This page records a search among 12 crystals that contain potassium for a minimum direct gap of 1.5 eV, with a tolerance of 0.1 eV. Each candidate is calculated in turn with rSCAN in VASP. The crystal structures were relaxed beforehand with PBE.

For every candidate, the mean atomic mass is known in advance and is listed below.

| candidate | mean atomic mass (u) |
|---|---|
| KLiH2O2 (Amm2) | 13.3 |
| KNaNbSbO6 (Pmmm) | 37.3 |
| K2Te (antifluorite) | 68.6 |
| K2NaNb3S9 (P3m1) | 44.6 |
| KNaTa2O6 (P4/mmm) | 52.0 |
| K2NaNb3Se9 (P3m1) | 72.7 |
| KInH2O2 (Amm2) | 31.3 |
| KInTe2 (I4/mcm) | 102.3 |
| K2NaNb3O9 (P3m1) | 34.9 |
| KAlH4 (I-4m2) | 11.7 |
| KSrVO4 (Pnma) | 34.5 |
| RbKMn2F6 (Fm-3m) | 34.8 |

Earlier results for crystals that contain potassium show that those with a higher mean atomic mass mostly have a smaller minimum direct gap, which guides the choice. A first calculation, for K2NaNb3O9, yields a minimum direct gap of 3.0 eV. Since the value is too high, a crystal with a higher mean atomic mass comes next. That is K2Te, at 68.6 u, and it yields 2.5 eV. This is above the target, so we move to a crystal with a higher mean atomic mass, namely KInTe2 (102.3 u), which gives 1.5 eV. With 1.5 eV, KInTe2 meets the target of 1.5 eV, after three runs in total.